## Searching among crystals of three elements for a given band gap

We search 11 crystals of three elements for a band gap of 6.60 eV, allowing a deviation of 0.10 eV. The calculations, one candidate at a time, use PBEsol in GPAW 26.7.0. The structures entering these calculations come from an earlier relaxation with LDA.

The mean atomic mass of every candidate is known in advance and is given in the following table.

| candidate | structure | mean atomic mass (u) |
|---|---|---|
| ScInN2 | Pmmn | 46.95 |
| MgV2O6 | C2/m | 24.69 |
| SiGeO4 | I4_1md | 27.45 |
| ZnSnSe2 | I4/mcm | 85.51 |
| In2AsP | P-4m2 | 83.88 |
| LiLaGa3 | I-4m2 | 71.00 |
| ZnSnTe2 | I4/mcm | 109.82 |
| CdSiAs2 | P3m1 | 72.58 |
| LiNbO3 | R3c | 29.57 |
| GaInAs2 | P3m1 | 83.60 |
| H4NF | P6_3mc | 6.17 |

For crystals of three elements, earlier results suggest that a higher mean atomic mass mostly goes with a smaller band gap. This trend helps us decide which candidate to try next.

As a first candidate we take ZnSnSe2, which gives 0.00 eV. Since we are below the target, the next candidate should have a lower mean atomic mass. We choose H4NF, whose mean atomic mass is 6.17 u, and get 6.55 eV. This matches the target of 6.60 eV, so the search stops after two runs.